The aim of this search is the biaxial strain in the (100) plane that brings the in-plane stress of Al2Ni (C2/m) to 1.567 GPa within 0.300 GPa. All runs use PBEsol in SIESTA. For this question I am limited to the settings -1.5, -0.75, +0.75 and +1.5 %, and I cannot place runs between them.

At -1.5 % I get -3.540 GPa. The value so far was too low. Since more stretching needs more tensile stress, I moved to +0.75 %, on the side this points to, and obtained 1.718 GPa. That is close enough to the target of 1.567 GPa, and the search ends here. To reach exactly 1.567 GPa, the interpolated setting would be about +0.685 %.